The aim was a density of 9.077 g/cm³ for LaTaPb2O6 (C2/m), to within 0.020 g/cm³, by adjusting the biaxial strain in the (001) plane. The calculations used PBEsol in VASP. Calculations can only be run at the following settings: -3, -1.5, 0, +1.5 and +3 %.

At 0 %, the calculation gives 9.036 g/cm³. Because stretching a crystal usually lowers its density, and the current value is too low, the appropriate next step is -3 %. The run there gives 9.227 g/cm³. The target lies between the results at -3 % and 0 %, so the next run was at -1.5 %, between the two. It gave 9.116 g/cm³. The target of 9.077 g/cm³ falls between the results obtained at the neighbouring settings -1.5 % and 0 %. Neither is within the tolerance, so no setting is found. The closest result is the one for -1.5 %, namely 9.116 g/cm³. A linear estimate between the two points gives about -0.8 %.

The table that follows lists each of the runs described above, in the order in which they were carried out.

\begin{tabular}{lr}
\hline
strain (\%) & density (g/cm³) \\
\hline
0 & 9.036 \\
-3 & 9.227 \\
-1.5 & 9.116 \\
\hline
\end{tabular}